The question was which of 9 crystals that contain gallium has a formation energy of -0.782 eV/atom, within 0.030 eV/atom. The formation energy was calculated with PBE in CP2K 2026.2, for one candidate at a time. From earlier calculations, the following values of mean nearest-neighbour distance are available for the candidates:

| candidate | mean nearest-neighbour distance (Å) |
|---|---|
| AlGaBN3 (P3m1) | 1.742 |
| Al7Ga (P4/mmm) | 2.845 |
| GaIr2Sb (P-6m2) | 2.644 |
| Ga5SbAs2P2 (I-4m2) | 2.472 |
| GaCuSi (half-Heusler) | 2.520 |
| AlGaCo (half-Heusler) | 2.455 |
| Ga4As2PN (R3m) | 2.275 |
| Ga2PCl (R-3m) | 2.666 |
| LiGaIr4O8 (F-43m) | 2.047 |

In the search, use was made of earlier results for crystals that contain gallium, which show that a higher formation energy is mostly found together with a larger mean nearest-neighbour distance.

1. A value of 0.015 eV/atom was obtained for Al7Ga, the first candidate.
2. To bring the result down, LiGaIr4O8 was taken next, as its mean nearest-neighbour distance of 2.047 Å is smaller. It gave -0.782 eV/atom.

This agrees with the target of -0.782 eV/atom within the tolerance, and the search was concluded with this crystal. In total, two runs were made.